At which pressure does the density of SrZrO3 (cubic perovskite) reach 5.402 g/cm³, within 0.008 g/cm³? We answer this with calculations using rigid-ion Morse in LAMMPS. Runs are available at 0, 1.5, 3 and 6 GPa and at no other settings.

To begin, we try 0 GPa. The result is 5.238 g/cm³.

The value so far is too low. We know that pressure raises the density, so the next setting to try is 3 GPa. It gives 5.321 g/cm³.

From a linear estimate through the last two runs we get about 5.9 GPa, so we run at the nearest available setting, 6 GPa. It gives 5.400 g/cm³.

That result is close enough to 5.402 g/cm³, and we can stop.